We search for the biaxial strain in the (0001) plane at which the band gap of Al2O3 (R-3c) reaches 7.650 eV within 0.040 eV, using HSE06@PBE calculations in GPAW. We relax all crystal structures with PBEsol before these calculations. The available settings are limited to -0.8, 0, +0.8 and +1.6 %.

The first run, at +1.6 %, gives 7.422 eV.

Because the first run already sits at the end of the available range and its result is too low, the search continues on the one remaining side with 0 %, which yields 7.932 eV.

From a straight line through the two most recent runs, the target lies at roughly +0.88 %. At +0.8 %, the closest available setting, we find 7.675 eV.

The result meets the target of 7.650 eV within the tolerance, so the search stops after three runs.